Out of 8 crystals that contain boron, we wanted the one whose minimum optical phonon frequency is 51 cm⁻¹, give or take 8 cm⁻¹. Each candidate was calculated in turn with MACE-MPA-0, using MACE. Earlier calculations give the volume per atom for every candidate, listed here:

\begin{tabular}{lrr}
\hline
candidate & structure & volume per atom (Å³) \\
\hline
HfFeB & P-62m & 11.761 \\
ScCrB4 & Pmmm & 8.648 \\
AlGa2BSb4 & Cm & 26.767 \\
FeB2 & P6/mmm & 7.075 \\
GaB2PN2 & I-4m2 & 9.581 \\
GaB5P6 & Cm & 12.807 \\
Zr2InB & P6\_3/mmc & 19.288 \\
TaNbB2O8 & I-4m2 & 9.133 \\
\hline
\end{tabular}

Among crystals that contain boron, a larger volume per atom has mostly gone with a lower minimum optical phonon frequency in earlier results. I used that to guide the choice.

For the first run I took ScCrB4, and the result is 244 cm⁻¹. That is too high, so the next candidate should have a larger volume per atom: AlGa2BSb4, with a volume per atom of 26.767 Å³. It gives 50 cm⁻¹. This crystal is the answer, since its result is within the tolerance of the target.